**NbMoSnSe6 (P3m1): finding the pressure that gives the wanted density**

Target: a density of 6.70 g/cm³ for NbMoSnSe6 (P3m1), within 0.04 g/cm³. To get there, the pressure is changed and each run is calculated in VASP 6.6.1 with rev-vdW-DF2. We can set up runs at 0, 2, 4 and 8 GPa and at no other setting.

Run 1, at 0 GPa, yields 6.38 g/cm³.

So far the value is too low. Known from physics: pressure raises the density. Next run uses 2 GPa and gives 6.68 g/cm³. Done after two runs. The setting 2 GPa gives 6.68 g/cm³.